Calculations with HSE06 in VASP 6.6.1 are used to determine the biaxial strain in its plane at which the ionisation energy of GeSe2 (single layer) equals 6.20 eV, within 0.02 eV. The crystal structures had been relaxed with r2SCAN before these calculations were made. The settings at which a calculation may be performed are restricted to 0, +0.8, +1.6 and +3.2 %.

The first run, at 0 %, gives 6.14 eV. At the first setting, which lies at one end of those available, the value is too low. It follows that the next candidate is +0.8 %. This run gives 6.23 eV. No setting meets the tolerance. The neighbouring settings 0 % and +0.8 % give results on either side of 6.20 eV, and the nearer of them, from +0.8 %, is 6.23 eV. Linear interpolation between the two places the target at about +0.53 %.